### Finding the biaxial strain in the (100) plane that brings Sn4SeS7 (Cm) to a chosen in-plane stress

We look for the biaxial strain in the (100) plane that brings the in-plane stress of Sn4SeS7 (Cm) to -3.75 GPa, within 0.50 GPa, using PBE+D3(BJ) calculations in VASP. Only the settings -3, -1.5, +1.5 and +3 % are available for calculation.

The first run, at +3 %, gives 3.70 GPa. So far the result is too high, and physics points the way: more stretching needs more tensile stress. The search therefore tries +1.5 % and obtains 1.98 GPa. Drawing a straight line through the two latest points puts the target near -3.5 %. At -3 %, the nearest setting we can use, the value is -4.87 GPa. The results at -3 % and +1.5 % enclose the target. At -1.5 %, between the two, the value is -2.27 GPa. Between -3 % and -1.5 %, which are adjacent settings, the result passes through -3.75 GPa somewhere, but neither setting lands close enough. -3 % gets nearest, at -4.87 GPa. A straight-line estimate places the crossing at about -2.4 %.